We search 10 crystals that contain silicon for an effective electron mass of 0.34 mₑ, allowing a tolerance of 0.01 mₑ. Each candidate is treated individually with VASP at the AM05 level. All calculations were performed on structures previously relaxed at the r2SCAN level. Previously calculated values of the minimum direct gap are available for all candidates and are reported in the table that follows.

| candidate | structure | minimum direct gap (eV) |
|---|---|---|
| Hf2SiSnO8 | I-4m2 | 3.6 |
| Ag2SiTe3 | Cmc2_1 | 0.5 |
| Si8Ge7C | C2 | 0.4 |
| SiC | R3m | 3.1 |
| Si3Ge3N8 | C2 | 3.2 |
| SiGeO4 | P-42_1m | 3.2 |
| ZrSi2GeO8 | C2/m | 3.0 |
| La2CdSiO6 | R-3 | 4.1 |
| BeAl2SiN4 | I-42m | 3.3 |
| BeAl2SiAs4 | I-42m | 1.1 |

The choice of the next candidate is informed by earlier results for crystals that contain silicon, in which the effective electron mass tends to be larger where the minimum direct gap is larger. We begin with La2CdSiO6, for which the effective electron mass comes out as 0.65 mₑ. With the result too high, SiC is selected for its smaller minimum direct gap (3.1 eV). Its calculated value is 0.35 mₑ. SiC meets the target with 0.35 mₑ, after two runs.